# Finding the strain along [1-100] under uniaxial stress that brings WS2 (P6_3/mmc) to a chosen volume per atom

To find where the volume per atom of WS2 (P6_3/mmc) comes to 18.152 Å³, within 0.020 Å³, we vary the strain along [1-100] under uniaxial stress and calculate each setting with rev-vdW-DF2 in Quantum ESPRESSO 7.5. Each candidate setting must come from this list: -1, 0, +1 and +2 %.

Starting at -1 %, we get 17.882 Å³.

The current value is too low. It is known that stretching a crystal usually gives it more volume, so the search shifts to +1 % and finds 18.108 Å³.

The change moved the result toward the target but not all the way. A run at +2 % gives 18.220 Å³.

The search ends without a match. Settings +1 % and +2 % sit next to each other and their results enclose the target of 18.152 Å³, but each falls outside the tolerance. The best available is +1 %, giving 18.108 Å³. Interpolating linearly between the two puts the target at roughly +1.4 %.

Here are all the runs, in the order they were made.

| strain (%) | volume per atom (Å³) |
|---|---|
| -1 | 17.882 |
| 1 | 18.108 |
| 2 | 18.220 |